At which biaxial strain in the (110) plane does the mean nearest-neighbour distance of Na3BrCl2 (I4/mmm) reach 2.8448 Å, within 0.0010 Å? This is answered by calculations with PBE in GPAW. For this question, the available settings are 0, +1, +2 and +3 % only.

At 0 %, the starting point, the result is 2.8350 Å.
So far the value is too low. It is known that stretching a crystal usually moves its atoms apart. The search therefore moves to +1 %, with the result 2.8448 Å.
This meets the target of 2.8448 Å within the tolerance. The search is complete.